### A screen of crystals of space group I-42d by band gap

The aim is to find, among 11 crystals of space group I-42d, a crystal whose band gap is 4.619 eV to within 0.200 eV. Candidates were calculated one after another using r2SCAN in the unnamed plane-wave code. The table below gives, for each candidate, the formation energy obtained in earlier calculations.

```
candidate  formation energy (eV/atom)
TlCuSe2                       -0.3024
Zn2SeS                        -0.9170
GeO2                          -1.7450
ZnSnP2                        -0.2741
MgCdO2                        -2.0028
CdGeP2                        -0.1706
MgZnTe2                       -0.7988
InAuS2                        -0.4090
Hg2TeSe                       -0.2221
CaSiAs2                       -0.7031
LiAlS2                        -1.4949
```

Earlier results for crystals of space group I-42d show that those with a higher formation energy mostly have a smaller band gap. This tendency guides the choice of the next candidate.

The search begins with LiAlS2, which gives 4.027 eV.

As the result falls short of the target, the search moves to a lower formation energy. The next candidate, GeO2 (-1.7450 eV/atom), yields 4.561 eV.

Since the value is within the tolerance, this crystal is identified as the one sought, and no further candidates need to be examined.